Choosing the biaxial strain in the (0001) plane to tune the strain normal to the plane of NaYAsBr (R3m)

Question: which biaxial strain in the (0001) plane gives NaYAsBr (R3m) a strain normal to the plane of -1.7 %, to within 0.2 %? Runs with the unnamed code at the LDA level settle it. Runs are available only at -2, -1, +1 and +2 %.

The run at -1 % comes first and gives 0.8 %. The value so far is too high. Since a crystal that is stretched in a plane usually gets thinner across it, the next setting is +2 %, which gives -1.7 %. That matches -1.7 % within tolerance, so the search stops here, after two runs.